Using PBEsol in the unnamed plane-wave code, the formation energy is calculated candidate by candidate until one of the 14 crystals that contain tungsten comes within 0.080 eV/atom of -1.895 eV/atom. The table below lists the mean nearest-neighbour distance of each candidate, taken from earlier calculations.

| candidate | structure | mean nearest-neighbour distance (Å) |
|---|---|---|
| WMoSi2Ge2 | P4/mmm | 2.6235 |
| Ti2VWO8 | Cm | 1.8644 |
| TiWGe | P-62m | 2.5833 |
| V6WN7 | R-3 | 2.0067 |
| NbW | Cmmm | 2.7688 |
| HfWN2 | P3m1 | 1.9944 |
| WP2 | Pa-3 | 2.3383 |
| TiWSi4 | F222 | 2.5023 |
| TaWMoP3 | P3m1 | 2.4556 |
| VW2CN2 | Amm2 | 2.1308 |
| ZrW3O8 | P1 | 2.0232 |
| W3TeO12 | Pmm2 | 1.8476 |
| W3GeSn2O15 | Cm | 1.9030 |
| AlW2N | P6_3/mmc | 2.3210 |

Guided by earlier results for crystals that contain tungsten, the search assumes that a larger mean nearest-neighbour distance mostly means a higher formation energy. A first calculation for WP2 yields a formation energy of 0.346 eV/atom. Too high. The search turns to W3TeO12, whose mean nearest-neighbour distance of 1.8476 Å is smaller, and finds -1.841 eV/atom. This is the crystal that was looked for, so the search ends here.